## Finding the biaxial strain in the (0001) plane that gives SrCaNF (R3m) a chosen mean nearest-neighbour distance

This section describes how I searched for the biaxial strain in the (0001) plane at which the mean nearest-neighbour distance of SrCaNF (R3m) equals 2.5122 Å within 0.0010 Å, with calculations at the vdW-DF-cx level in SIESTA 5.4.2. Only -0.5, 0, +0.5 and +1 % can be used as settings.

A first run at 0 % results in 2.5026 Å. At this point the result was too low. It is known that stretching a crystal usually moves its atoms apart, so the next run used +0.5 % and gave 2.5096 Å.

That moved the result toward the target without reaching it, so the next run was further along, at +1 %. It yields 2.5166 Å. No available setting meets the tolerance. The target of 2.5122 Å lies between the results for +0.5 % and +1 %, which are neighbouring settings, but neither is close enough. The closer of the two is +0.5 %, with 2.5096 Å. A straight line between the two results reaches the target at about +0.69 %.